Here the task was to find, among 11 crystals that contain yttrium, a crystal with an effective electron mass of 0.353 mₑ (tolerance 0.030 mₑ). We worked through them one by one with PBEsol calculations in VASP. Here is the minimum direct gap for each candidate, as known from earlier calculations.

| candidate | minimum direct gap (eV) |
|---|---|
| Y2Ni2SiTe (R3m) | 0.7 |
| Y6AlInN8 (P-42m) | 0.6 |
| Y3ScO6 (P-3m1) | 3.3 |
| La2YScO6 (Amm2) | 3.6 |
| Y3AlInN5 (Cm) | 1.6 |
| YSc2GaN4 (I4/mmm) | 0.4 |
| LaYGa2O6 (Fm-3m) | 3.0 |
| YAlIn2N4 (P3m1) | 0.8 |
| YGa2InO6 (P-3m1) | 2.2 |
| Y2In5N7 (R-3m) | 0.8 |
| Cs2NaYCl6 (Fm-3m) | 5.0 |

Earlier work on crystals that contain yttrium had shown that a larger minimum direct gap mostly meant a larger effective electron mass, so we chose accordingly. First up was Y2Ni2SiTe. Its effective electron mass was 0.473 mₑ. With the result above the target, we chose YSc2GaN4, which had a smaller minimum direct gap at 0.4 eV, and got 0.274 mₑ. The linear estimate from the last two results gave a minimum direct gap of about 0.5 eV for the target. Nearest among the rest was Y6AlInN8, at 0.6 eV, with a result of 0.277 mₑ. Here is how this one ended. We were aiming for 0.353 mₑ, and by then the results and the search rule had narrowed the minimum direct gap to the range from 0.6 eV to 0.7 eV. None of the candidates still untried fell inside it, so the search stopped. The closest value came from Y6AlInN8, with 0.277 mₑ.